The aim is to establish, by PBEsol calculations in VASP 6.6.1, the strain along [010] under uniaxial stress at which the band gap of SrSnO3 (Imma) equals 1.79 eV to within 0.01 eV. Runs are limited to 0, +1.2, +2.4 and +3.6 %, and no intermediate settings are available.

Starting at 0 %, the value obtained is 1.86 eV.

Because the first setting was at the edge of the range and its value was too high, the remaining settings all lie in one direction. +1.2 % follows and returns 1.79 eV.

The result is within tolerance of the target of 1.79 eV, and the search closes here.